**HfTi2WO8 (Pmmm): finding the biaxial strain in the (001) plane that gives the wanted mean nearest-neighbour distance**

To find the biaxial strain in the (001) plane at which the mean nearest-neighbour distance of HfTi2WO8 (Pmmm) comes to 1.9933 Å, give or take 0.0010 Å, I did a series of PBEsol runs in VASP 6.6.1. I have 0, +0.8, +1.6 and +2.4 % to choose from when setting up runs, and nothing in between.

I began with 0 % and got 1.9822 Å. The result so far is too low. Since stretching a crystal usually moves its atoms apart, I moved to +0.8 %, which gives 1.9935 Å. This lies within the tolerance, which ends the search after two runs. If I interpolate between runs, the setting for exactly 1.9933 Å is about +0.786 %.